Runs with PBE in SIESTA were used to locate the biaxial strain in the (100) plane at which the band gap of Si3GeO8 (C2/m) equals 3.184 eV to within 0.020 eV. Only -0.5, 0, +0.5 and +1 % are available as settings for the runs.

I started at +0.5 %, which gives 3.033 eV. That is too low, and one run does not show which way to go, so the second run is at 0 %. It gives 3.126 eV.

A linear estimate from the last two points puts the target near −0.31 %. The closest setting that can be run is −0.5 %, and it gives 3.224 eV. The target of 3.184 eV lies between the results for the neighbouring settings −0.5 % and 0 %, but neither is within the tolerance. The closer one is −0.5 %, at 3.224 eV. A straight line between the two results reaches the target at about −0.30 %.